# A search over crystals of space group C2/c for a chosen mean nearest-neighbour distance

In this exercise we look among 9 crystals of space group C2/c for one with a mean nearest-neighbour distance of 1.771 Å, within 0.030 Å. The mean nearest-neighbour distance is calculated for one candidate at a time with optB88-vdW in CP2K 2026.2. Below you find the mean atomic mass of each candidate, taken as known before the search starts.

```
candidate  mean atomic mass (u)
CO2                        14.7
Ta2O5                      63.1
TiCl4                      37.9
ZrCl4                      46.6
V2O5                       26.0
PdP2                       56.1
SnCl4                      52.1
GeO2                       34.9
Nb2O5                      38.0
```

Since earlier results for crystals of space group C2/c show that those with a higher mean atomic mass mostly have a larger mean nearest-neighbour distance, we let the mean atomic mass guide our choice.

The calculation for PdP2, our first candidate, yields 2.276 Å. Since we are above the target, the next candidate should have a lower mean atomic mass. We choose GeO2, whose mean atomic mass is 34.9 u, and get 1.755 Å. This is the crystal we wanted, found after two runs.